We want to know the pressure for which the maximum zone-centre phonon frequency without LO shift of SrCu2O3 (Cmmm) comes to 605.71 cm⁻¹ within 0.80 cm⁻¹. Calculations with r2SCAN, carried out in the unnamed plane-wave code, will tell us. Only 0, 1.5, 3 and 4.5 GPa are available as settings for the runs, and any answer must be chosen from among them.

At 0 GPa, where we start, the calculation gives 600.23 cm⁻¹. Run one took an extreme setting and fell short. Settings on one side are all that is left. Trying 1.5 GPa gives 605.93 cm⁻¹. This meets the target of 605.71 cm⁻¹ within the tolerance, and the search is complete.